This search targets a volume per atom of 20.435 Å³ (within 0.040 Å³) for WTeS (P-3m1) by varying the biaxial strain in the (0001) plane. All runs use PBE+D3(BJ) in VASP. For this question I was limited to -2.25, -1.5, -0.75 and 0 %.

I begin at 0 %, where I find 20.663 Å³. At this point my result was too high. It is known that stretching a crystal usually gives it more volume, so the next setting I chose was −1.5 %, and it yielded 20.163 Å³. Drawing a straight line through the two most recent results, I place the target at about −0.68 %. The calculation at −0.75 %, the closest setting available, yields 20.413 Å³. The result agrees with 20.435 Å³ within the tolerance, which concluded the search. In total I made three runs.